Choice of biaxial strain in the (010) plane for a target strain normal to the plane of WMoN2 (Pmm2)

For WMoN2 (Pmm2), the biaxial strain in the (010) plane giving a strain normal to the plane of -0.553 % (within 0.070 %) is determined by PBE calculations in CP2K. The available settings are limited to -1, -0.5, +0.5 and +1 %.

The first run, at -1 %, gives 0.682 %.

As the value is too high and a crystal that is stretched in a plane usually gets thinner across it, the next run uses +0.5 %. The result is -0.354 %.

A straight line through the two latest results meets the target near +0.79 %, so +1 % is run next. It gives -0.682 %.

With the target of -0.553 % falling between the results for the neighbouring settings +0.5 % and +1 %, and neither within tolerance, the search ends without a match. The best available setting is +1 %, giving -0.682 %. The target would be reached at about +0.80 % on a straight line between the two.